In this exercise we ask at which pressure the mean nearest-neighbour distance of PtSi4 (Ccce) reaches 2.4133 Å, within 0.0020 Å. We answer the question with PBEsol calculations in Quantum ESPRESSO. The set of possible settings is fixed: runs can be made at 0, 2.5, 5 and 7.5 GPa, but not at any other value.

The first calculation, at 0 GPa, yields 2.4415 Å. Since the value is too high and pressure usually brings the atoms closer together, there is no need to test settings on the other side. The next run, at 2.5 GPa, produces 2.4261 Å. A straight line through the last two runs reaches the target at about 4.6 GPa. The nearest available setting is 5 GPa, and it gives 2.4120 Å. The result is within the accepted tolerance, so we can stop.